Our task is to find the share of Bi replaced by Sb at which AlNi2Bi (Pmn2_1) has a density of states near the Fermi level of 0.425 states/eV per atom, within 0.007 states/eV per atom. Calculations with r2SCAN, run in VASP 6.6.1, will answer it. The atomic positions and cell shapes come from an earlier relaxation with LDA. We can carry out runs at 0, 25, 50, 75 and 100 % and at no other settings.

The search opens with a run at 50 %, which gives 0.389 states/eV per atom. The value is too low, but from one run we cannot tell the direction. So we try 25 %, which gives 0.423 states/eV per atom. The run at 25 %, with 0.423 states/eV per atom, meets the target, and we stop after two runs.